# Finding the strain along [1-100] under uniaxial stress at which ZnO (wurtzite) reaches a set uniaxial stress

Using MACE-MPA-0 in MACE 0.3.16, I search for the strain along [1-100] under uniaxial stress that gives ZnO (wurtzite) a uniaxial stress of -0.8 GPa, with a tolerance of 0.2 GPa. Calculations can be run at -1.6, -0.8, +0.8 and +1.6 %, but not at values in between or beyond these.

My first run is at +1.6 % and gives 1.8 GPa.
So far the result has been too high. More stretching needs more tensile stress, which is why I chose +0.8 % for the next run. The result was 0.9 GPa.
A linear estimate from the last two runs puts the target near -0.71 %, so I run at -0.8 %, the closest setting available. It gives -0.9 GPa.
The search is complete after three runs, as the result falls within the tolerance.